This section searches 13 crystals that contain titanium for one with a formation energy of -0.79 eV/atom, within 0.05 eV/atom, calculating one candidate at a time with PET-MAD-S 1.6 in UPET. Earlier calculations give the following values of mean nearest-neighbour distance for the candidates.

```
candidate	structure	mean nearest-neighbour distance (Å)
Ti8Si5Ge3	P2/m	2.599
Ti4PdPt3Si4	P-43m	2.535
TiW	Fd-3m	2.757
ZrHfTi6N8	P2/m	2.148
ZrTiTa4Si12	P2	2.549
TiTa2N3	I4/mmm	2.114
TiTa5C6	Pmmm	2.210
TiSi2Ge4Sn	P222_1	2.462
TiNbMo2Si4	Pmm2	2.602
HfTi3Si4	Pmmm	2.623
TiZnBr6	R-3	2.534
TiWSiGe	Pmm2	2.619
ZrTi2MoSi4	Pmmm	2.584
```

In earlier results for crystals that contain titanium, those with a larger mean nearest-neighbour distance were mostly the ones with a higher formation energy. This is used to pick the next candidate. For ZrHfTi6N8, the first candidate, the result is -1.95 eV/atom. Too low. Moving to a larger mean nearest-neighbour distance, the next choice is ZrTiTa4Si12 (2.549 Å), which yields -0.48 eV/atom. The last two results, joined by a straight line, point to a mean nearest-neighbour distance of about 2.464 Å. Taking TiSi2Ge4Sn (2.462 Å), the closest remaining, gives 0.18 eV/atom. The result for TiSi2Ge4Sn moved away from the target, against the rule of thumb, so the mean nearest-neighbour distance is not all that counts. The search continues. The next candidate, TiTa5C6, has a smaller mean nearest-neighbour distance (2.210 Å), as the last result was too high. It gives -0.81 eV/atom. With this crystal found, the search is complete after four runs.